**A screen of sheets that contain sulfur for a chosen net spin moment per atom**

The task is to find, among 10 sheets that contain sulfur, a crystal with a net spin moment per atom of 0.883 μB, within 0.030 μB. Each candidate is calculated in turn with PBE+D3(BJ) in VASP. The table below lists the mean nearest-neighbour distance for every candidate, taken from earlier calculations.

```
candidate	form	mean nearest-neighbour distance (Å)
VSnSe2S2	2 layers	2.4510
VSeS	2 layers	2.3766
VSn2S6	single layer	2.4667
ZrVSe2S2	2 layers	2.4593
TiVS4	single layer	2.3655
MnS2	single layer	2.2144
VSnSeS3	single layer	2.4256
V4Te2Se3S3	single layer	2.4304
TaVSnS6	single layer	2.4394
Cr2SeS2	parallel, S over Cr	2.2469
```

For sheets that contain sulfur, earlier results suggest a simple guide: a larger mean nearest-neighbour distance usually comes with a smaller net spin moment per atom.

1. Our first calculation is for TaVSnS6, and it gives a net spin moment per atom of 0.150 μB.
2. We need to go up, so we try a smaller mean nearest-neighbour distance: MnS2 at 2.2144 Å, which gives 0.956 μB.
3. From a straight line through the last two points, the target should sit at a mean nearest-neighbour distance of about 2.2348 Å. Cr2SeS2, at 2.2469 Å, is the closest one left and gives 0.888 μB.

That meets the target of 0.883 μB, and this crystal is the one we were after.